## Locating the biaxial strain in the (001) plane at which Ni2Cu3AgSn2 (Pm) attains a given mean nearest-neighbour distance

For Ni2Cu3AgSn2 (Pm), the biaxial strain in the (001) plane is sought at which the mean nearest-neighbour distance equals 2.5935 Å to within 0.0030 Å. The calculations employ SevenNet-l3i5 and were run in SevenNet 0.13.0. It should be noted that results can be obtained only at -1, 0, +1 and +2 %.

The initial run was made at +1 % and produced 2.6036 Å.
The value obtained so far is too high. Since stretching a crystal usually moves its atoms apart, the next run was made at -1 %, which gives 2.5711 Å.
A straight line through the last two runs reaches the target at about +0.4 %. The nearest available setting is 0 %, which gave 2.5879 Å.
Although the target of 2.5935 Å lies between the results of the neighbouring settings 0 % and +1 %, neither result is within the tolerance, and the search concludes here. The closest is 0 %, with 2.5879 Å. A linear estimate between the two results puts the target near +0.4 %.